Sought: a crystal among 10 crystals that contain aluminium whose volume per atom is 10.4 Å³, within 0.5 Å³. The volume per atom is obtained with PBE in SIESTA 5.4.2, for one candidate at a time. Below, the mean atomic mass, already known for every candidate, is listed.

| candidate | structure | mean atomic mass (u) |
|---|---|---|
| AlGa3As2N2 | Cm | 51.75 |
| AlInP2 | P-4m2 | 50.94 |
| Al5As2P3 | R3m | 37.77 |
| AlBP2 | R3m | 24.93 |
| SrTiAl2O6 | P4/mmm | 28.54 |
| Al3GaAs2N2 | Fmm2 | 41.07 |
| Ga3AlAs4 | P-43m | 66.98 |
| Al4Ga2As5N | P3m1 | 53.00 |
| Al3Ga4As4N3 | R3m | 50.11 |
| ScAlO3 | R3c | 23.99 |

The choice was guided by earlier results for crystals that contain aluminium, in which the volume per atom is mostly larger where the mean atomic mass is higher. The first candidate is AlGa3As2N2, and its volume per atom comes out as 17.5 Å³. With the result too high, SrTiAl2O6 is taken next, as its mean atomic mass of 28.54 u is lower. It gives 10.2 Å³. The target of 10.4 Å³ is matched within the tolerance by this crystal, and the search was closed after two runs.